### Which of the crystals of space group Pnc2 has the wanted minimum optical phonon frequency

Search among 8 crystals of space group Pnc2 for a minimum optical phonon frequency of 225.6 cm⁻¹, tolerance 1.0 cm⁻¹. Each candidate run separately with PBE in VASP.

Known from earlier runs: the volume per atom of each candidate. See the table.

```json
[
  {"candidate": "SnSiO4", "volume per atom (Å³)": 10.35},
  {"candidate": "VSnO4", "volume per atom (Å³)": 11.24},
  {"candidate": "GeSnO4", "volume per atom (Å³)": 10.96},
  {"candidate": "TiSnO4", "volume per atom (Å³)": 11.51},
  {"candidate": "SiGeO4", "volume per atom (Å³)": 8.70},
  {"candidate": "TiGeO4", "volume per atom (Å³)": 10.03},
  {"candidate": "HfGeO4", "volume per atom (Å³)": 10.88},
  {"candidate": "TiSiO4", "volume per atom (Å³)": 9.13}
]
```

We pick using a trend seen before in crystals of space group Pnc2. Those with a larger volume per atom mostly have a lower minimum optical phonon frequency. The trend is not assumed beyond crystals of space group Pnc2. Began with HfGeO4, which gives 94.1 cm⁻¹. Too low a result points to a smaller volume per atom, and SiGeO4, at 8.70 Å³, is calculated next, yielding 225.4 cm⁻¹. This is the one. We stop here.